Calculations with r2SCAN in the unnamed plane-wave code determine the biaxial strain in the (001) plane at which the mean nearest-neighbour distance of YCd4PO4 (P4/mmm) comes to 2.2999 Å, within 0.0010 Å. Runs can be performed at 0, +0.8, +1.6 and +2.4 % and at no other setting.

At 0 %, the first result is 2.3207 Å.

Since the first run, at an extreme setting, came out too high, only the settings on one side remain. Setting +1.6 % follows and gives 2.3066 Å.

A linear estimate from the last two runs puts the target near +2.36 %. The closest setting available is +2.4 %, which gives 2.3000 Å.

The target 2.2999 Å is met within the tolerance, which ends the search after three runs.

The runs above are tabulated in the order made.

```json
[
  {"strain (%)": 0, "mean nearest-neighbour distance (Å)": 2.3207},
  {"strain (%)": 1.6, "mean nearest-neighbour distance (Å)": 2.3066},
  {"strain (%)": 2.4, "mean nearest-neighbour distance (Å)": 2.3000}
]
```